### Screening crystals that contain niobium by formation energy

We look for a crystal among 11 crystals that contain niobium with a formation energy of -0.795 eV/atom. A result within 0.090 eV/atom counts. Each candidate is calculated on its own with PBE in CP2K. We already have the mean nearest-neighbour distance for each candidate from earlier calculations. Here they are.

```
candidate	structure	mean nearest-neighbour distance (Å)
TaNbO5	Cm	1.875
Sr2NbBiO6	Pmm2	2.113
TiNbGe2	Cmmm	2.632
NbWS4	Cmmm	2.398
NbMo4	R-3m	2.696
TaNbAg2O6	R3	2.026
Nb2MoCN2	P3m1	2.206
TaNbC2	P4/mmm	2.239
ZrNb4C2N3	R-3m	2.229
TaNbMo2	Heusler	2.801
Zr2NbCN2	P3m1	2.259
```

I used a trend from earlier results for crystals that contain niobium. In these, a larger mean nearest-neighbour distance mostly comes with a higher formation energy.

We start with Zr2NbCN2. The result is -1.384 eV/atom.

The result is below the target. The next candidate should have a larger mean nearest-neighbour distance. We choose NbWS4, at 2.398 Å. It gives -0.707 eV/atom.

It meets the target within the tolerance. The search needed two runs to find this crystal.